## Biaxial strain in the (0001) plane needed for a chosen density in GaIn5As5P (P3m1)

The aim here is to find the biaxial strain in the (0001) plane at which GaIn5As5P (P3m1) has a density of 5.459 g/cm³, to within 0.010 g/cm³. The runs were done with PET-OMat-S+D3(BJ) in UPET 0.3.1. Bear in mind that we can only look at -1.5, -0.75, 0, +0.75 and +1.5 %, since those are the settings for which runs can be done here.

A first calculation at 0 % yields 5.349 g/cm³. The value so far is too low. Since stretching a crystal usually lowers its density, the next setting to try is −0.75 %, which gives 5.406 g/cm³. A straight-line estimate through the last two runs lands at about −1.45 %. Since −1.5 % is the nearest available setting, that was run next, giving 5.463 g/cm³. The search is finished: the result lies within the tolerance, reached in three runs.